**Locating a target band gap among crystals that contain oxygen**

Calculations with PBE in VASP 6.6.1 are made for one candidate at a time, to find which of 16 crystals that contain oxygen has a band gap of 0.915 eV within 0.100 eV.

The candidates are listed below together with their formation energy, taken from earlier calculations.

```
candidate,structure,formation energy (eV/atom)
ZnCdSnO4,Pmc2_1,-1.3637
FePbCO2,P4/mmm,-0.0233
Ce2TeO2,I4/mmm,-2.8527
LaTaO4,C2/c,-3.2623
Sb2AsPO8,C2,-1.5375
BaSrTi2O6,Fm-3m,-3.1356
BaSr3Ta2In2O12,I4mm,-2.5993
TiCoO3,R-3,-2.1075
HfSiGeSnO8,P-1,-2.2431
AuSn2SbO6,Pmm2,-1.0104
MgSn5O6,P3m1,-1.2168
K3NaCr2O8,P-3m1,-2.0331
AlGaIn2O6,P-6m2,-1.9875
MgHg3O4,P3m1,-0.7489
SrCaZr2O6,Cmmm,-3.2731
Zn2GeO4,spinel,-1.4859
```

Among crystals that contain oxygen, a smaller band gap is mostly seen where the formation energy is higher, according to earlier results. This guides the selection. BaSrTi2O6 is calculated first and yields 1.749 eV. This is too high, so a crystal with a higher formation energy is taken next: BaSr3Ta2In2O12, with -2.5993 eV/atom. It gives 0.870 eV. This crystal is therefore the one sought, and the search is ended.